At which biaxial strain in the (001) plane does the strain normal to the plane of Si3GeO8 (C2) reach −0.06 %, to within 0.01 %? Calculations with SevenNet-l3i5 in SevenNet 0.13.0 are used to find out. The choice of settings is limited to -2, -1, +1 and +2 %, and no further values can be calculated.

We begin at +2 %, which gives 0.18 %. With the first setting already at the limit of the range and its result too high, every remaining candidate lies on one side. Next in line is +1 %, with a result of 0.06 %. We are closer but not yet there. A run further on, at −2 %, yields −0.08 %. Between −2 % and +1 % the value passes through the target. A run at −1 %, within that range, gives −0.06 %. The result falls within the tolerance, so no further runs are needed. In all, four runs were made.